The question for Ta2Pb2O7 (Fd-3m) is at which pressure its lattice parameter a reaches 10.71 Å, within 0.01 Å. We answer it with PBE calculations in SIESTA. The choice is restricted to the settings we can actually run, which are 0, 3, 6 and 12 GPa.

The first run, at 0 GPa, gives 10.84 Å.

So far the result is too high. We know that pressure usually shortens the lattice parameters, so that points to 6 GPa as the next setting. It gives 10.71 Å.

Good enough: it is inside the tolerance band around 10.71 Å, so no further runs are needed.